To find which of 13 barium-doped crystals that contain oxygen reaches a change in volume per atom of 3.18 % within 0.20 %, the change in volume per atom is calculated for one candidate after another with PET-OMat-S in UPET.

Candidates and their distance to the site's neighbours, from prior calculations:

| candidate | crystal structure | defect | mean distance to neighbours (Å) |
|---|---|---|---|
| NaLiNb2O6 | R3 | Ba-doped, cell of 40 atoms | 2.67 |
| La2TiZnO6 | R-3 | Ba-doped, cell of 30 atoms | 2.65 |
| SrO | rock salt | Ba-doped, cell of 32 atoms | 2.70 |
| Sr2TiNbO6 | I4/m | Ba-doped, cell of 30 atoms | 2.88 |
| CsO2 | I4/mmm | Ba-doped, cell of 24 atoms | 2.85 |
| LuY3O6 | R3 | Ba-doped, cell of 30 atoms | 2.71 |
| Sr3HfTi2O9 | P4/mmm | Ba-doped, cell of 30 atoms | 2.86 |
| La2AlGaO6 | R-3 | Ba-doped, cell of 30 atoms | 2.64 |
| SrTiO3 | I4/mcm | Ba-doped, cell of 40 atoms | 2.83 |
| Rb2Sn2O3 | R-3m | Ba-doped, cell of 28 atoms | 2.93 |
| La5YO9 | P3m1 | Ba-doped, cell of 45 atoms | 2.59 |
| SrHfO3 | I4/mcm | Ba-doped, cell of 40 atoms | 2.85 |
| Y2O3 | P-3m1 | Ba-doped, cell of 45 atoms | 2.67 |

Among barium-doped crystals that contain oxygen, a larger distance to the site's neighbours mostly goes with a smaller change in volume per atom, according to earlier results. The search uses this.

Run 1 is Ba-doped Sr3HfTi2O9. Its change in volume per atom is 1.07 %.

The value is below the target, so Ba-doped LuY3O6 comes next. Its distance to the site's neighbours, 2.71 Å, is smaller, and its result is 3.28 %.

The target value 3.18 % is met by this crystal, and the search stops.